Biaxial strain in the (0001) plane required for a target volume per atom in ZrCdAu6Se6 (R3)

This search determines the biaxial strain in the (0001) plane that gives ZrCdAu6Se6 (R3) a volume per atom of 23.924 Å³ within 0.040 Å³. Each run is a PBEsol calculation in GPAW 26.7.0. The available settings are limited to -0.75, 0, +0.75 and +1.5 %.

The initial run is at 0 %. It gives 24.155 Å³.

The last result is too high. Given that stretching a crystal usually gives it more volume, the search moves to -0.75 %. This setting yields 23.922 Å³.

This meets the target within the tolerance. The search ends after two runs.

Exactly 23.924 Å³ would correspond to about -0.744 %, by interpolation between runs.